### Control of the lattice parameter a of ZrN (rock salt) by the pressure

To find where the lattice parameter a of ZrN (rock salt) equals 4.5950 Å within 0.0030 Å, we vary the pressure and calculate each setting with RPBE in SIESTA 5.4.2. We compute this quantity only at 0, 2.5, 5, 7.5 and 10 GPa.

The search begins at 0 GPa, which yields 4.6257 Å. So far the value is too high. The known trend that pressure usually shortens the lattice parameters points toward 5 GPa, and the run there produces 4.5961 Å. This run satisfies the tolerance and completes the search.